The question here is at which strain along [001] under uniaxial stress the band gap of LaTiAlSnO6 (F-43m) reaches 1.64 eV, within 0.02 eV, and calculations with PBE in CP2K are used to answer it. It should be said that the structures were not relaxed in these calculations but had been relaxed beforehand with PBEsol. It should be kept in mind that the available settings are restricted to -3.6, -2.4, -1.2 and 0 %, and no calculation can be performed between or beyond them.

The first run, at -2.4 %, gives 1.75 eV.
The result exceeds the target. With only one run it is not yet known which way the setting should change, so a second run follows at -3.6 %, and it yields 1.63 eV.
This lies within the tolerance, and the search ends here.
Interpolating between the runs, one would reach exactly 1.64 eV at about -3.50 %.